We have 12 crystals that contain sulfur and want the one whose formation energy is -0.3277 eV/atom, give or take 0.0600 eV/atom. Using PBEsol in GPAW, we compute the formation energy candidate by candidate.

The mean atomic mass is already known for every candidate, as listed below.

| candidate | structure | mean atomic mass (u) |
|---|---|---|
| NbVS4 | P2/m | 45.3 |
| Cd3Hg3Te2SeS3 | P31m | 114.1 |
| TiSO4 | Cmmm | 24.0 |
| LiGaSeS | Cm | 46.9 |
| NbAu3Te2S2 | Cmm2 | 125.4 |
| TaNbS2F4 | P4/mmm | 51.7 |
| Al8C4SO3 | R3m | 21.5 |
| GaInS2 | I222 | 62.2 |
| Cd2Hg2Te2SeS | Pmm2 | 124.0 |
| Zn6Te3Se2S | Pm | 80.4 |
| ZrCuAgHgS4 | I-4 | 73.9 |
| NaYSeS | Cm | 55.7 |

We can use a trend from earlier results. For crystals that contain sulfur, the formation energy is mostly higher where the mean atomic mass is higher.

First up is GaInS2, with a formation energy of -0.4670 eV/atom. The value is too low. Going to a higher mean atomic mass, the next candidate is ZrCuAgHgS4 at 73.9 u, giving -0.6276 eV/atom. The result for ZrCuAgHgS4 moved away from the target, against the rule of thumb, so the mean atomic mass is not all that counts. We carry on with the search. Since the result is below the target, we pick Cd3Hg3Te2SeS3, with a higher mean atomic mass of 114.1 u. Result: -0.3241 eV/atom. So this is the crystal we wanted, and the search ends here.